**SiC (zinc blende): setting the volume per atom by pressure**

The aim is to find the pressure at which the volume per atom of SiC (zinc blende) reaches 9.99 Å³, to within 0.01 Å³. Calculations with PBEsol+D3(BJ) in Quantum ESPRESSO are used for this. Runs can be performed only at 0, 2, 4 and 6 GPa.

At 0 GPa, the first result is 10.16 Å³. 2 GPa is chosen next because the value is too high and pressure lowers the volume per atom. It gives 10.07 Å³. Drawing a straight line through the last two results gives about 3.8 GPa, so the next run is at 4 GPa, the nearest setting. It gives 9.99 Å³. This is within the tolerance, so the search ends.